A crystal with a set ionisation energy, sought among films with (001) faces

Which of 11 films with (001) faces has an ionisation energy of 6.17 eV, to within 0.10 eV? To answer this, the ionisation energy is calculated for one candidate at a time, with MS2 in VASP. The crystal structures had been relaxed beforehand with another method, PBEsol.

Earlier calculations give the band gap for every candidate, as set out in the following table.

| candidate | crystal structure | film | band gap (eV) |
|---|---|---|---|
| RbCl(001) | rock salt | 16.4 Å | 5.43 |
| SnF2(001) | P4_12_12 | 12.4 Å | 3.47 |
| Si5S2O8(001) | – | 9 Å, S at the surface | 3.36 |
| WPbO4(001) | I4_1/a | 6.0 Å | 2.69 |
| Sr2PbSe3(001) | – | 9 Å, Sr at the surface | 1.35 |
| MgTa2O6(001) | P4_2/mnm | 18.4 Å | 2.87 |
| Si5Se2O8(001) | – | 9 Å, Se at the surface | 2.82 |
| PbSe(001) | – | 9 Å, Pb at the surface | 0.91 |
| ZnO(001) | rock salt | 8.5 Å | 0.85 |
| Bi2Se3(001) | Pnma | 11.4 Å | 1.25 |
| MgS(001) | rock salt | 7.8 Å | 3.31 |

Within films with (001) faces, earlier calculations suggest that a larger band gap usually comes with a higher ionisation energy. That tendency guides which candidate is tried next.

1. First, MgTa2O6(001) is calculated, giving 7.62 eV.
2. As the result lies above the target, the next choice is PbSe(001), with a smaller band gap of 0.91 eV. It gives 4.58 eV.
3. As the result lies below the target, the next choice is Si5Se2O8(001), with a larger band gap of 2.82 eV. It gives 6.72 eV.
4. Assuming a straight line through the last two results gives an estimated band gap of 2.33 eV. Of the candidates still open, WPbO4(001), with 2.69 eV, is closest. It gives 6.16 eV.

That matches the target, 6.17 eV, and the search ends here.